Which of 10 crystals of space group Pm has a Young's modulus of 25.6 GPa, within 2.0 GPa? The Young's modulus is calculated with PET-OMat-S+D3(BJ) in UPET 0.3.1, one candidate at a time.

Known values of mean nearest-neighbour distance from earlier calculations:

| candidate | mean nearest-neighbour distance (Å) |
|---|---|
| Mg3HgSeS3 | 2.469 |
| ScAl4Ga2InP8 | 2.376 |
| Bi4SeS3Cl4 | 2.744 |
| Ga4SbAsP2 | 2.407 |
| AlGaInSb3 | 2.686 |
| WMoTe2Se2 | 2.593 |
| Bi5As3Te6 | 2.914 |
| Bi4Sb3AsTe6Se6 | 2.932 |
| ZnCdCu4Si2Se8 | 2.351 |
| AlGaIn2Te2Se2 | 2.585 |

For crystals of space group Pm, earlier results link a larger mean nearest-neighbour distance to lower values of Young's modulus in most cases, which guides the choice of candidate.

The first result, for ZnCdCu4Si2Se8, is 70.7 GPa. This is above the target. A candidate with a larger mean nearest-neighbour distance should help, and Bi4SeS3Cl4 has one, at 2.744 Å. Its result is 24.6 GPa. Being close enough to 25.6 GPa, this crystal ends the search.